Using PBEsol in SIESTA, we searched for the pressure at which the lattice parameter a of Hf3NbC4 (Pm-3m) equalled 4.529 Å within 0.004 Å. Calculations were limited to the settings 0, 4, 8 and 16 GPa.

Starting at 0 GPa, we found 4.570 Å.

At this stage the value was too high. It is known that pressure usually shortens the lattice parameters. The search therefore continued with 8 GPa, and the result was 4.529 Å.

The value was within the tolerance of the target, which ended the search.